For Nb2CN (R-3m), which biaxial strain in the (10-10) plane gives a volume per atom of 10.980 Å³, to within 0.020 Å³? Calculations with PBEsol, run in VASP, will tell us. Calculations can only be run at the following settings: -1, 0, +1 and +2 %.

A first run at 0 % yields 10.827 Å³. Our value is too low. It is known that stretching a crystal usually gives it more volume, so the search continues with +1 %. This gives 10.969 Å³. That is within the tolerance, so the search finishes after two runs.